Sought is the biaxial strain in the (001) plane at which AlGa3Sb4 (Cm) has a density of 4.967 g/cm³, within 0.010 g/cm³. Calculations with MACE-MPA-0 in MACE are used. Runs are restricted to -1.2, 0, +1.2 and +2.4 %, and no other settings can be used.

At 0 %, a value of 5.033 g/cm³ is obtained. It is known that stretching a crystal usually lowers its density. With the current value too high, +2.4 % was therefore chosen next, and 4.904 g/cm³ was obtained. A linear estimate from the last two runs puts the target near +1.2 %. At +1.2 %, the closest setting available, 4.967 g/cm³ is obtained. This result lies within the tolerance of the target value, so no further runs were made.